Exercise: at which biaxial strain in the (001) plane does the mean nearest-neighbour distance of Zr2HfTiO8 (Cmmm) reach 2.000 Å, within 0.002 Å? We answer this with PET-MAD-S 1.6 calculations in UPET. Consider only -3, -2, -1 and 0 %, since runs at any other setting are not possible here.

The run at 0 % returns 2.021 Å.

The value so far is too high. Since stretching a crystal usually moves its atoms apart, the next setting is -1 %. It gives 2.012 Å.

The line through the two most recent results meets the target at roughly -2.3 %. Rounded to an available setting, this is -2 %, giving 2.001 Å.

The value is accepted. In total, three runs were made.